## Locating the wanted band gap among crystals of space group R3

Among 9 crystals of space group R3, the workflow seeks one with a band gap within 0.09 eV of 3.84 eV, calculating the band gap with G0W0@PBEsol in VASP 6.6.1 for one candidate at a time. Before these calculations, each structure was relaxed with PBE. The mean atomic mass of each candidate is already known:

| candidate | mean atomic mass (u) |
|---|---|
| Li2TaNbS6 | 48.01 |
| NaTiAgWO6 | 45.86 |
| ScAl2BiO6 | 40.39 |
| Li2TaNbO6 | 38.37 |
| Zn2SiSnO6 | 37.35 |
| AlGa3O6 | 33.21 |
| YAl3O6 | 26.58 |
| Sc3InO6 | 34.57 |
| Al3InO6 | 29.18 |

For crystals of space group R3, the band gap is mostly smaller where the mean atomic mass is higher, according to earlier results. The next candidate is chosen on this basis.

NaTiAgWO6 comes first and gives 3.39 eV.

The result lies below the target, so the search moves to a lower mean atomic mass. Li2TaNbO6, at 38.37 u, gives 5.18 eV.

The result lies above the target, so the search moves to a higher mean atomic mass. ScAl2BiO6, at 40.39 u, gives 3.90 eV.

The crystal therefore meets the target 3.84 eV, which completes the search.